We look for a crystal among 11 crystals of space group C2/m whose formation energy is -0.49 eV/atom, to within 0.09 eV/atom. Candidates are calculated one by one with PBE+D3 in CP2K.

Earlier calculations provide the volume per atom for all candidates. They are collected here.

| candidate | volume per atom (Å³) |
|---|---|
| CaCdCl4 | 26.4 |
| Cd2As2O7 | 14.3 |
| Bi4PBrO4 | 19.8 |
| Bi4PIO4 | 20.6 |
| NaTlSb2Se4 | 27.5 |
| Zn3Bi2S2Cl8 | 24.4 |
| Hg3Bi2S2Cl8 | 27.5 |
| Lu2AlGaO6 | 11.2 |
| Bi4PClO4 | 19.4 |
| Al2O3 | 9.5 |
| CdSnO3 | 13.8 |

Earlier results for crystals of space group C2/m show that those with a larger volume per atom mostly have a higher formation energy. This guides the choice of the next candidate. The first candidate is Bi4PBrO4, whose formation energy comes out at -0.77 eV/atom. The value lies below the target. The next candidate, Bi4PIO4, has a larger volume per atom of 20.6 Å³ and yields -0.71 eV/atom. Too low. Moving to a larger volume per atom, the search takes CaCdCl4, at 26.4 Å³, which returns -1.87 eV/atom. The rule of thumb fails for CaCdCl4, whose result lies further from the target. So the volume per atom is not the only thing that counts. We continue the search. Since the value falls short of the target, NaTlSb2Se4 was taken next because of its larger volume per atom of 27.5 Å³. The result is -0.55 eV/atom. The target of -0.49 eV/atom is met by NaTlSb2Se4, at -0.55 eV/atom, after four runs.